## Crystals of two elements: finding a match for a target maximum zone-centre phonon frequency without LO shift

The question is which of 13 crystals of two elements reaches a maximum zone-centre phonon frequency without LO shift of 462.6 cm⁻¹, give or take 20.0 cm⁻¹. Each candidate gets its own PET-MAD-S 1.6 calculation in UPET. What we do know up front is the mean atomic mass of every candidate:

| candidate | structure | mean atomic mass (u) |
|---|---|---|
| ZnAl | WC type | 46 |
| SiGe3 | P-4m2 | 61 |
| InF3 | R-3c | 43 |
| ZrAl2 | cubic Laves | 48 |
| TaIr2 | P6_422 | 188 |
| TaIr3 | Cu3Au type | 189 |
| SnO2 | fluorite | 50 |
| AlRe3 | Fm-3m | 146 |
| AgAu | P4/mmm | 152 |
| CaAl2 | P6/mmm | 31 |
| RuBi2 | Pnnm | 173 |
| ScF3 | ReO3 type | 25 |
| Ta3Nb2 | I4/mmm | 146 |

Earlier results for crystals of two elements show that those with a higher mean atomic mass mostly have a lower maximum zone-centre phonon frequency without LO shift. We can use that to guide the choice. Our first calculation is for ZnAl, and it gives 237.0 cm⁻¹. Too low. Next is CaAl2, whose mean atomic mass is lower at 31 u, and it gives 347.6 cm⁻¹. This is too low. A crystal with a lower mean atomic mass is next. This is ScF3, with a mean atomic mass of 25 u. It gives 461.6 cm⁻¹. So the search stops here: this crystal is the one, found after three runs.